We ask which of 10 crystals with the fcc structure has an electron–phonon coupling constant of 0.24, within 0.04. We compute the electron–phonon coupling constant for one candidate at a time with r2SCAN in the unnamed plane-wave code. Earlier calculations give the Fermi velocity of each candidate, as listed below.

\begin{tabular}{lr}
\hline
candidate & mean Fermi velocity (×10⁵ m/s) \\
\hline
Re & 7.705 \\
Rh & 6.428 \\
Cu & 11.413 \\
Li & 8.794 \\
Hf & 4.634 \\
Zr & 4.940 \\
Na & 11.077 \\
Ti & 3.517 \\
Au & 14.205 \\
Ag & 14.732 \\
\hline
\end{tabular}

Earlier results for crystals with the fcc structure show that a higher Fermi velocity mostly goes with a smaller electron–phonon coupling constant. This trend guides the choice of candidates.

We compute Re first and obtain 0.89. The value lies above the target, so we move to a higher Fermi velocity. Au has 14.205 ×10⁵ m/s and gives 0.21. With this result inside the tolerance, the search identifies this crystal and stops.